The task: find the biaxial strain in the (001) plane at which SiO2 (Ima2) has a density of 1.802 g/cm³, give or take 0.006 g/cm³. Calculations with PBEsol, run in GPAW, will answer it. Before you choose, check which settings are available. The calculations exist only for -1.6, -0.8, 0, +0.8 and +1.6 %.

At 0 %, the first run comes out at 1.836 g/cm³.
So far the value is too high. Since stretching a crystal usually lowers its density, the next setting should lie on the side this points to, so we try +0.8 %. It gives 1.806 g/cm³.
That is within the tolerance of the target, so the search is finished.